Candidates from a set of 12 crystals of space group Imm2 are calculated one at a time with MACE-MPA-0 in MACE, until one shows a maximum zone-centre phonon frequency without LO shift of 217.12 cm⁻¹ within 20.00 cm⁻¹.

Earlier calculations provide the bulk modulus for every candidate, as the following table shows.

\begin{tabular}{lr}
\hline
candidate & bulk modulus (GPa) \\
\hline
Ge3Sn3N8 & 188.8 \\
LuYAl2O6 & 178.8 \\
HfTiPb2O6 & 116.1 \\
AlGa4Sb5 & 50.0 \\
TaNbAsP & 201.3 \\
Cd4HgTe5 & 33.7 \\
Hf3MoN2 & 187.4 \\
Al2CoNi & 177.6 \\
ZnCd4Te5 & 35.5 \\
B3PN2 & 199.8 \\
Si4SnPbC4 & 135.3 \\
ZrHfVN3 & 242.0 \\
\hline
\end{tabular}

The choice follows a trend from earlier results for crystals of space group Imm2: those with a higher bulk modulus mostly show a higher maximum zone-centre phonon frequency without LO shift.

1. We start with HfTiPb2O6, whose maximum zone-centre phonon frequency without LO shift comes out at 766.44 cm⁻¹.
2. Since the result is too high, the next candidate has a lower bulk modulus. For Cd4HgTe5 (33.7 GPa), we obtain 144.21 cm⁻¹.
3. A linear estimate from the last two points suggests a bulk modulus near 43.4 GPa. The closest remaining candidate is AlGa4Sb5, at 50.0 GPa, giving 284.01 cm⁻¹.
4. The straight line through the last two results meets the target at a bulk modulus of about 42.2 GPa, so ZnCd4Te5, with 35.5 GPa, comes next. It gives 162.96 cm⁻¹.

Search terminated without result. From the results so far and the search rule, the sought crystal should have a bulk modulus between 35.5 GPa and 50.0 GPa. None of the untried candidates falls in this interval. Closest value obtained: 162.96 cm⁻¹, for ZnCd4Te5.